I looked for the biaxial strain in the (0001) plane at which the mean nearest-neighbour distance of MoP (WC type) hits 2.458 Å (tolerance 0.001 Å), using PBEsol in VASP. Runs are only available at -1.2, 0, +1.2 and +2.4 %.

The first run, at 0 %, gives 2.439 Å. So far the result is too low. Because stretching a crystal usually moves its atoms apart, the setting moves to +2.4 %, which gives 2.458 Å. This is within the tolerance, and the search is done.